Finding a crystal with a wanted effective electron mass among crystals of space group R-3m

Using r2SCAN in GPAW, we will calculate the effective electron mass of 8 crystals of space group R-3m one by one until we find one at 0.436 mₑ, allowing a deviation of 0.030 mₑ.

Before we start, let's look at the band gap of each candidate, as found in earlier calculations.

```
candidate  band gap (eV)
Ga4Cl7             3.351
CsPt2Te3           0.830
NaGaSe2            0.914
CsPt2S3            1.464
CsICl2             2.545
NaN3               4.498
NaTaN2             1.653
RbNbN2             1.110
```

Here a trend helps: among crystals of space group R-3m, a larger band gap mostly goes with a larger effective electron mass, according to earlier results. This guides which candidate to try next. We begin with CsPt2Te3. Its calculated effective electron mass is 0.297 mₑ. This is too low, so a crystal with a larger band gap is taken next: RbNbN2, with 1.110 eV. It gives 0.500 mₑ. Using a straight line through the two latest results, the estimate is a band gap of about 1.022 eV. Of the candidates left, NaGaSe2 (0.914 eV) is closest, and its result is 0.336 mₑ. After three runs, it is time to take stock. The rule behind the search, together with the results we have, places the wanted band gap between 0.914 eV and 1.110 eV. No candidate that is still untried lies in that range. Of everything computed, RbNbN2 came nearest, at 0.500 mₑ.